We want the biaxial strain in the (001) plane that brings the density of states near the Fermi level of La (fcc) to 1.674 states/eV per atom, allowing 0.004 states/eV per atom either way. Calculations with PBE in SIESTA settle this. Before these calculations, all structures were relaxed with PBEsol. We can only run the calculation at -2, -1, 0, +1 and +2 %.

The first run, at +1 %, gives 1.695 states/eV per atom.
Too high so far. Since one run gives no direction, we add a run at +2 % and get 1.717 states/eV per atom.
Drawing a straight line through the last two results puts the target at about 0.0 %. We run at 0 %, the closest setting available, and get 1.674 states/eV per atom.
That is inside the tolerance for a target of 1.674 states/eV per atom, so we stop after three runs.

Here is a summary of all the runs above, listed in the order we ran them.

| strain (%) | DOS within 0.2 eV of the Fermi level (states/eV per atom) |
|---|---|
| 1 | 1.695 |
| 2 | 1.717 |
| 0 | 1.674 |